At which uniaxial strain along z does the pressure of Si (diamond) reach 2.83 GPa, within 0.20 GPa? PBE calculations in the unnamed plane-wave code answer this. Only -3, -2.5, -2, -1.5, -1, -0.5, +0.5, +1, +1.5, +2, +2.5 and +3 % are available as settings for the runs.

We start at +0.5 % and obtain -0.44 GPa. We know that stretching a crystal lowers the pressure in it. With the current value too low, this points to -2.5 %, which yields 2.35 GPa. A linear estimate puts the target at about -3.02 %. The closest available setting is -3 %, which yields 2.85 GPa. That is close enough to the target 2.83 GPa, and the search ends. It takes three runs in total.